For Al2O3 (R-3c), we look for the pressure that brings the maximum zone-centre phonon frequency without LO shift to 804 cm⁻¹, to within 3 cm⁻¹, using PBEsol calculations in VASP. The available settings are limited to 0, 5, 10 and 15 GPa.

We start at 0 GPa, which gives 734 cm⁻¹. Run one used an extreme setting, and its value was too low. That leaves settings on one side only, and 10 GPa comes next, giving 781 cm⁻¹.

Using a straight line through the two latest runs, the estimate is about 14.9 GPa. The nearest setting available is 15 GPa. Result: 803 cm⁻¹. That is within tolerance of the target, so the search stops here after three runs.